**Selecting from crystals of space group P-6m2 by maximum atomic spin moment**

We search among 8 crystals of space group P-6m2 for one with a maximum atomic spin moment of 2.76 μB within 0.08 μB, computing one candidate after the other with PW91 in FLEUR MaX-R8.1. Before these calculations, PBE relaxes the crystal structures.

For each candidate, the table gives the density of states near the Fermi level known from earlier calculations.

```
candidate,DOS within 0.2 eV of the Fermi level (states/eV per atom)
Ru4SiGe,1.3
InCo4Ge,1.8
Co3Pd,1.0
Ni3Pd,2.1
Cr2BiP,0.5
AlCo4Ge,1.6
Fe3Pd,1.2
Cr2AsP,0.6
```

Earlier results for crystals of space group P-6m2 show that those with a higher density of states near the Fermi level mostly have a smaller maximum atomic spin moment. We use this to guide the choice.

1. First we compute Ni3Pd and find a maximum atomic spin moment of 0.76 μB.
2. Too low, so we turn to a lower density of states near the Fermi level and pick Cr2AsP (0.6 states/eV per atom). The result is 2.17 μB.
3. That is too low, so we take a crystal with a lower density of states near the Fermi level: Cr2BiP, with 0.5 states/eV per atom. It gives 2.77 μB.

The result satisfies the target 2.76 μB, so the search ends here. It takes three runs.